**Tuning the band gap of Al2GaAs2P (P3m1) by varying the strain along [0001] under uniaxial stress**

For Al2GaAs2P (P3m1), a band gap of 1.242 eV is wanted, with a tolerance of 0.004 eV. The strain along [0001] under uniaxial stress is changed from run to run, and the band gap is calculated each time with PBE in GPAW. For this question, the settings at which runs can be carried out are -1, -0.5, 0, +0.5 and +1 %, and no others.

To begin with, a calculation is made at -1 %. It gives 1.257 eV. The search was started at an extreme setting, and the result came out too high. Only one direction is left open. With -0.5 %, the next run yields 1.240 eV. The result is close enough to the target, 1.242 eV, and no further runs are needed. In total, two runs were made.